One at a time, candidates from 13 crystals of space group P4/mmm are calculated with PET-OMAD-S in UPET 0.3.1 until one shows a maximum zone-centre phonon frequency without LO shift of 253.0 cm⁻¹, within 10.0 cm⁻¹. Below, each candidate is listed with its mean atomic mass, which is already known.

```json
[
  {"candidate": "WMoSi4", "mean atomic mass (u)": 65.4},
  {"candidate": "Li2MgBi", "mean atomic mass (u)": 61.8},
  {"candidate": "AuPt", "mean atomic mass (u)": 196.0},
  {"candidate": "LiAgSe", "mean atomic mass (u)": 64.6},
  {"candidate": "LaMg4Si3", "mean atomic mass (u)": 40.0},
  {"candidate": "Cu2AgPt", "mean atomic mass (u)": 107.5},
  {"candidate": "LiLaAg2", "mean atomic mass (u)": 90.4},
  {"candidate": "Ga2CoRu", "mean atomic mass (u)": 74.9},
  {"candidate": "GaAuBi2", "mean atomic mass (u)": 171.2},
  {"candidate": "MgCdTeSe", "mean atomic mass (u)": 85.8},
  {"candidate": "CuMo", "mean atomic mass (u)": 79.7},
  {"candidate": "GaAlN2", "mean atomic mass (u)": 31.2},
  {"candidate": "Ge5As3", "mean atomic mass (u)": 73.5}
]
```

Among crystals of space group P4/mmm, a higher mean atomic mass has mostly gone together with a lower maximum zone-centre phonon frequency without LO shift in earlier results, and the choice of candidates follows this trend.

The search starts with LaMg4Si3, which gives 415.4 cm⁻¹.

To bring the value down, a crystal with a higher mean atomic mass is needed. MgCdTeSe, with 85.8 u, gives 217.0 cm⁻¹.

By a linear estimate, a mean atomic mass of about 77.5 u should meet the target. Among the remaining crystals, CuMo lies nearest with 79.7 u. Its result is 247.6 cm⁻¹.

The result agrees with 253.0 cm⁻¹ within the tolerance, which identifies this crystal as the one sought.